We want to know the biaxial strain in the (0001) plane at which MgGeN2 (R3m) has a strain normal to the plane of −0.28 %, to within 0.06 %. The runs below were done with WC in SIESTA. Keep in mind that runs exist for -1.6, -0.8, +0.8 and +1.6 % only.

The search begins with a run at +1.6 %. The result is −0.60 %. At this point the result is too low. It is known that a crystal that is stretched in a plane usually gets thinner across it. The search therefore continues with +0.8 %, and the value becomes −0.30 %. With this result the target of −0.28 % is met, and the search ends.